Among 12 crystals that contain arsenic, one with an effective electron mass of 0.369 mₑ, within 0.020 mₑ, is sought. Candidates are calculated one at a time with mBJ in VASP. Geometries come from a prior relaxation with PBE.

Earlier calculations give the minimum direct gap of each candidate, as listed below.

| candidate | minimum direct gap (eV) |
|---|---|
| Ga6SbAs4P (R3) | 1.082 |
| PbSbAsO6 (P312) | 3.602 |
| Ga4SbAs2P (Pm) | 0.546 |
| Al4SbAs3 (Amm2) | 1.444 |
| Ga5As4P (I-4) | 1.494 |
| AlAs (zinc blende) | 2.660 |
| Y2Mg3As4 (P-43m) | 2.170 |
| Al2InSbAs2 (Imm2) | 0.981 |
| Al2InAs2P (Imm2) | 1.933 |
| CsAsH2O4 (P2_1/m) | 6.355 |
| Ga5Sb2As2P (Cm) | 0.780 |
| Al3SbAs2 (P3m1) | 1.313 |

The choice rests on earlier results for crystals that contain arsenic, in which a larger minimum direct gap mostly comes with a larger effective electron mass.

The search starts with Al4SbAs3, which gives 0.177 mₑ.

The result is too low. Next is AlAs, whose minimum direct gap is larger at 2.660 eV, and it gives 0.359 mₑ.

This crystal meets the target within the tolerance, which ends the search.